From a set of 12 crystals of four elements, a crystal with an elastic constant C11 of 70 GPa, within 10 GPa, is to be found. For this, MACE-MPA-0 calculations in MACE are carried out on one candidate after another.

Values of the volume per atom from earlier calculations are available for all candidates and are collected below.

```
candidate            volume per atom (Å³)
MnFe7Ni5Pt (P4mm)                  11.794
MnCo2Ni2W5 (P4/mmm)                13.329
AlInCu2Se4 (P-3m1)                 24.836
Cd2SiSnO6 (Fm-3m)                  11.074
Zn4CdAu2Ir (R-3m)                  15.969
NaNb2AgO6 (R3)                     12.720
Mg2InAgS4 (I-42m)                  24.244
NiPdRu2Si2 (P-6m2)                 12.838
HfTi2Nb2N5 (R3m)                   10.549
MgCdGe2O6 (R3)                     10.903
YAlCo3Si (P6_3/mmc)                14.130
AuPdPtSn (F-43m)                   17.570
```

In earlier results for crystals of four elements, the volumes per atom and elastic constants C11 mostly move in opposite directions: a larger volume per atom goes with a lower elastic constant C11. The search draws on this. Beginning with YAlCo3Si, the calculation yields an elastic constant C11 of 231 GPa. To bring the result down, a candidate with a larger volume per atom is needed. The next calculation is for Mg2InAgS4, with a volume per atom of 24.244 Å³, and gives 61 GPa. This crystal is therefore the one sought, and the search ends here.